Which of 12 crystals that contain oxygen reaches a volume per atom of 10.5 Å³, within 0.1 Å³? Each candidate is calculated in turn with PBE+U in VASP.

The mean atomic mass of each candidate is already known and is listed below.

```
candidate            mean atomic mass (u)
SrMn4Cu3O12 (Im-3)                  34.50
Mn3CoAg2O8 (R3m)                    40.53
Li6Mn2CoO6 (C2/c)                   20.43
LaMnAlO5 (P3_1)                     37.60
Be2CoO3F (R-3c)                     20.56
Ba3NaVO6 (R-3c)                     52.90
V2InO5 (Pmmn)                       37.09
Li3Ni4O4F3 (I4/mmm)                 26.90
V3Ag2BiO8 (P2/c)                    50.40
Ni3SnTeO8 (Fdd2)                    42.34
LiVGeO4 (Cmcm)                      27.79
Ni4GeO7 (P6_3)                      34.95
```

Earlier results for crystals that contain oxygen show that those with a higher mean atomic mass mostly have a larger volume per atom. The choice of candidate follows this rule.

The calculation for Mn3CoAg2O8, taken first, yields 11.8 Å³.

Since the result is too high, SrMn4Cu3O12 is taken next, with its lower mean atomic mass of 34.50 u. It gives 10.3 Å³.

The last two results, joined by a straight line, point to a mean atomic mass of about 35.30 u. Of the remaining crystals, Ni4GeO7, with 34.95 u, is closest and gives 10.5 Å³.

The result meets the target of 10.5 Å³ within the tolerance, so this is the crystal sought.